Among 16 crystals that contain tin, which one has an effective electron mass of 0.21 mₑ, within 0.04 mₑ? Calculations with LDA in SIESTA check one candidate at a time. The geometries used here were relaxed with another method, r2SCAN+rVV10. The band gap of every candidate is known from earlier calculations. Here they are.

| candidate | structure | band gap (eV) |
|---|---|---|
| MgSnS2 | P4/nmm | 0.462 |
| HfSnO3 | R-3 | 2.148 |
| Ca2GeSnF8 | P4mm | 3.688 |
| Sn8TeSe7 | Cm | 0.584 |
| Si3SnO6 | R3 | 1.319 |
| MgSnO2 | P4/nmm | 1.666 |
| Mg3Sn5O8 | P4mm | 1.221 |
| Sn8TeS7 | Cm | 0.655 |
| Ge3SnO6 | R3 | 2.767 |
| SnBiSbTe4 | R-3m | 0.380 |
| Sr2GeSnF8 | P4mm | 3.650 |
| SnPb3O6 | R3 | 1.770 |
| Mg2ZnSn3O6 | Pm | 1.153 |
| Mg2ZnSn5O8 | Pmm2 | 1.175 |
| Zn3Sn5O8 | P4mm | 1.234 |
| NbSn2BiO6 | R3 | 1.798 |

Earlier results for crystals that contain tin help here. In these, the effective electron mass is mostly larger when the band gap is larger.

We begin with Ge3SnO6 and get 1.18 mₑ.

The result is above the target. We pick a crystal with a smaller band gap. This is SnBiSbTe4, at 0.380 eV. It gives 0.12 mₑ.

A linear estimate from the last two results gives a band gap of about 0.583 eV. The closest remaining candidate is Sn8TeSe7 (0.584 eV). Its result is 0.21 mₑ.

The result meets 0.21 mₑ. This is the crystal we sought, found after three runs.